The task is to find, among 8 crystals of space group R-3m that contain iridium, a crystal with a maximum zone-centre phonon frequency without LO shift of 170 cm⁻¹, to within 10 cm⁻¹. Each candidate is calculated separately with PBEsol in the unnamed code. Known values of the mean nearest-neighbour distance from earlier calculations are given for all candidates in the table below.

| candidate | mean nearest-neighbour distance (Å) |
|---|---|
| Lu4Zn2CuIr | 2.898 |
| Al4CoIr2 | 2.499 |
| Y4Zn2CuIr | 2.964 |
| Ir3Sn2S2 | 2.448 |
| Hf2Al3Ir | 2.715 |
| PdIrO2 | 2.005 |
| Sc4Zn2CuIr | 2.795 |
| Co3Ir2Si10 | 2.322 |

The search is guided by earlier results for crystals of space group R-3m that contain iridium: where the mean nearest-neighbour distance is larger, the maximum zone-centre phonon frequency without LO shift is mostly lower.

1. We start with Ir3Sn2S2 and obtain a maximum zone-centre phonon frequency without LO shift of 440 cm⁻¹.
2. We need a lower value and therefore a larger mean nearest-neighbour distance. The next candidate, Y4Zn2CuIr (2.964 Å), yields 174 cm⁻¹.

This crystal meets the target of 170 cm⁻¹, and the search stops here.